Among 10 films with (001) faces that contain sulfur, the aim is to find a crystal with an electron affinity of 3.8 eV, within 0.1 eV. The calculations use LDA in GPAW 26.7.0 and treat one candidate at a time.

Values of the mean nearest-neighbour distance for all candidates come from earlier calculations and are shown here.

| candidate | crystal structure | film | mean nearest-neighbour distance (Å) |
|---|---|---|---|
| FeS2(001) | – | 8 Å, S at the surface | 2.13 |
| PbS(001) | – | 15 Å, Pb at the surface | 2.79 |
| Sn2Pb3S5(001) | – | 15 Å, Sn at the surface | 2.74 |
| PdPtSe2S2(001) | P2_1/c | 8.4 Å | 2.26 |
| SrPb2S3(001) | – | 9 Å, Pb at the surface | 2.84 |
| CdS(001) | rock salt | 10.8 Å | 2.62 |
| Fe3Se2S4(001) | – | 8 Å, Se at the surface | 2.15 |
| SrS(001) | rock salt | 14.8 Å | 2.93 |
| Ba2SrS3(001) | – | 9 Å, Ba at the surface | 2.95 |
| SrCa2S3(001) | – | 9 Å, Ca at the surface | 2.83 |

Since earlier results for films with (001) faces that contain sulfur show that those with a larger mean nearest-neighbour distance mostly have a smaller electron affinity, the mean nearest-neighbour distance of each candidate offered a guide to where its electron affinity would lie. For the first candidate, CdS(001), the calculated electron affinity is 5.2 eV. This is above the target, and Ba2SrS3(001) is chosen next for its larger mean nearest-neighbour distance of 2.95 Å. It yields 2.0 eV. According to a straight line through the last two results, a mean nearest-neighbour distance of about 2.76 Å should meet the target. The closest of the remaining crystals is Sn2Pb3S5(001), with 2.74 Å, which gives 4.3 eV. The last two results, joined by a straight line, point to a mean nearest-neighbour distance of about 2.79 Å. Running PbS(001) (2.79 Å), the nearest remaining, gives 3.9 eV. The crystal therefore meets the condition, and no further candidates need to be checked.